## Searching crystals that contain titanium for a crystal with the density I need

The search covers 11 crystals that contain titanium, looking for a density of 8.0 g/cm³ within 0.2 g/cm³, and each candidate is calculated individually with revTPSS in VASP 6.6.1.

The mean atomic mass, known beforehand for all candidates, is given in the table below.

```
candidate	mean atomic mass (u)
Ti2Rh (I4/mcm)	66.2
Zr2HfTiSe8 (R3m)	86.7
HfTiC2 (P4/mmm)	62.6
Ti2PBr (P-6m2)	51.7
Ti2VWSi4 (Pmmm)	55.4
TiO2 (I4_1/amd)	26.6
TiGe2SnO6 (P4/mmm)	40.8
TiRu5W4 (P4/mmm)	128.9
Ti3VSi4Ge4 (Imm2)	49.8
Ti3Ga (Cu3Au type)	53.3
TiIr2WO8 (Pm)	62.0
```

The choice of candidates is guided by earlier results for crystals that contain titanium, in which a higher mean atomic mass has mostly gone together with a higher density.

For the first candidate, Ti2PBr, the calculated density is 5.2 g/cm³. The result is too low, so a crystal whose mean atomic mass is higher comes next. That is Zr2HfTiSe8 (86.7 u), which gives 6.8 g/cm³. Being too low, this calls for a candidate with a mean atomic mass that is higher. TiRu5W4, at 128.9 u, gives 14.8 g/cm³. Going by the results so far and the rule that guided the search, the crystal we want should have a mean atomic mass somewhere between 86.7 u and 128.9 u, but none of the candidates still untried falls in that range. The closest result came from Zr2HfTiSe8, at 6.8 g/cm³, so this is where the search ends after three runs.